This search looks among 11 crystals that contain tin for one whose density of states near the Fermi level is 0.50 states/eV per atom within 0.02 states/eV per atom, calculating candidates one by one with LDA in FLEUR MaX-R8.1. Before these calculations, the structures had been relaxed with PBE+D3(BJ).

For each candidate, the mean atomic mass is already available, as shown in the following table.

```
candidate	structure	mean atomic mass (u)
Sn2Se3S	P3m1	84.4
TaSnTe4	P3m1	135.0
TiSnSe2S2	C2/m	64.8
VSnTe4	P3m1	113.3
CdSnS3	R3m	65.5
TaSn2S6	P-3m1	67.9
SnTeS	P3m1	92.8
NbSnTe4	P3m1	120.3
Nb2SnS6	P-3m1	55.2
VSnSe2S2	P3m1	65.3
MoSnSe2S2	P3m1	72.8
```

Among crystals that contain tin, a higher mean atomic mass has mostly gone with a higher density of states near the Fermi level in earlier results, which helped direct the search.

The search starts with TaSnTe4, for which the density of states near the Fermi level is 0.80 states/eV per atom. The result is above the target, so SnTeS, with a lower mean atomic mass of 92.8 u, is calculated next and gives 0.36 states/eV per atom. The straight line through the last two points reaches the target at a mean atomic mass near 106.2 u, and VSnTe4, whose mean atomic mass of 113.3 u is closest among those left, yields 0.79 states/eV per atom. After three runs, no untried candidate remains with a mean atomic mass between 92.8 u and 113.3 u, which is the interval where the results and the guiding rule place the wanted crystal. Of the crystals computed, SnTeS came closest, with 0.36 states/eV per atom.